We want to find the pressure at which the mean nearest-neighbour distance of TiO2 (I4_1/amd) comes to 1.9283 Å, to within 0.0010 Å, and use PBE calculations in SIESTA 5.4.2 for this purpose. The calculations can only be run at the following settings: 0, 3, 6, 9 and 12 GPa.

A first calculation at 0 GPa yields 1.9488 Å. As pressure usually brings the atoms closer together, and the present value is too high, the search moves towards 3 GPa. With this setting we obtain 1.9402 Å. From a straight line through the two latest points, the target should lie near 7.2 GPa. The closest setting available, 6 GPa, yields 1.9320 Å. The direction is right, but the target has not been reached. The next run, at 9 GPa, yields 1.9248 Å. No setting meets the tolerance. The target of 1.9283 Å falls between the results for the neighbouring settings 6 GPa and 9 GPa, and there is no setting between these two to try. Of the two, 9 GPa comes closer, giving 1.9248 Å. Interpolating linearly, we would expect the target near 7.5 GPa.